## Selection of a crystal by maximum zone-centre phonon frequency without LO shift from crystals that contain tin

We sought, among 13 crystals that contain tin, a crystal with a maximum zone-centre phonon frequency without LO shift of 320.8 cm⁻¹ to within 20.0 cm⁻¹. Candidates were calculated one after another with rev-vdW-DF2 using CP2K 2026.2.

As a starting point, the table below lists the mean nearest-neighbour distance of each candidate as obtained in earlier calculations.

| candidate | mean nearest-neighbour distance (Å) |
|---|---|
| Si3Sn4C (Pm) | 2.32 |
| HfSnTe2S2 (Imma) | 2.68 |
| BaSn5 (P6/mmm) | 3.22 |
| GeSn4C3 (Amm2) | 2.29 |
| MoSnS4 (P-6m2) | 2.53 |
| GeSnSe2 (R3m) | 2.83 |
| Ge2Sn2TeSe3 (Pm) | 2.73 |
| Sn5Te4Se (I4/mmm) | 3.15 |
| Cs2BaSnBr2Cl4 (I4/mmm) | 3.13 |
| GeSnSe2S2 (P2/m) | 2.57 |
| PtSnSe3S (C2/m) | 2.53 |
| TaPtSnS6 (P3m1) | 2.49 |
| GeSnS2 (R3m) | 2.71 |

Earlier results establish a tendency within crystals that contain tin: those with a larger mean nearest-neighbour distance mostly have a lower maximum zone-centre phonon frequency without LO shift. The candidates were chosen with this in mind.

The first candidate, GeSn4C3, gives a maximum zone-centre phonon frequency without LO shift of 524.4 cm⁻¹.

As the result exceeds the target, we turned to a crystal with a larger mean nearest-neighbour distance, namely GeSnS2 (2.71 Å), which yields 236.6 cm⁻¹.

A straight line through the two most recent results meets the target at a mean nearest-neighbour distance near 2.59 Å. The nearest remaining candidate, GeSnSe2S2 with 2.57 Å, gives 307.0 cm⁻¹.

The result lies within the tolerance, and this crystal is therefore the one sought.